To find the share of Zn replaced by Cd at which Mg2Zn3O5 (Imm2) has a band gap of 1.296 eV (within 0.050 eV), I ran a series of r2SCAN+D4 calculations in VASP. The crystal structures had been relaxed with r2SCAN before these calculations. Calculations can only be run at the following settings: 0, 33.3, 66.7 and 100 %.

At 100 %, the calculation gives 1.093 eV. An extreme setting was used first, and the value it produced is too low. The remaining options are all on one side, so the next run is at 33.3 %, with the result 1.648 eV. A straight line through the last two runs reaches the target at about 76 %. The nearest available setting is 66.7 %, which gave 1.310 eV. This lies within the tolerance, so the search ends here.